Our aim was to locate the uniaxial strain along z at which GaAs (zinc blende) has a band gap of 1.08 eV, allowing a deviation of 0.01 eV, and we did this through a series of r2SCAN calculations in the unnamed plane-wave code. Our runs are restricted to -3, -2.5, -2, -1.5, -1, -0.5 and 0 %, which means any answer must come from among these points.

The search opened with a run at -2.5 %, which gave 1.06 eV. Since the value was below the target and one run alone gave no indication of direction, we tried -3 % next and obtained 1.08 eV. That is close enough to the target of 1.08 eV, and no further runs were needed.